# Which biaxial strain in the (100) plane gives Ni3PdSi3Ge (Pm) the mean nearest-neighbour distance I wanted

Here the goal is a mean nearest-neighbour distance of 2.342 Å for Ni3PdSi3Ge (Pm), to within 0.001 Å, by adjusting the biaxial strain in the (100) plane. I did the calculations with PBE in CP2K. I can only run the calculations at -2.25, -1.5, -0.75 and 0 %, so the answer has to come from one of those settings.

At -1.5 % the first calculation gives 2.335 Å.
So far the value is too low. We know that stretching a crystal usually moves its atoms apart, so the next setting I tried was 0 %. It gave 2.344 Å.
Because -1.5 % and 0 % enclose the target, I went to -0.75 %, which lies between them. The result is 2.339 Å.
I ended up bracketing 2.342 Å between -0.75 % and 0 %. These are adjacent settings and neither gets within the tolerance. Of the two, 0 % comes closest at 2.344 Å, and linear interpolation puts the target at about -0.30 %.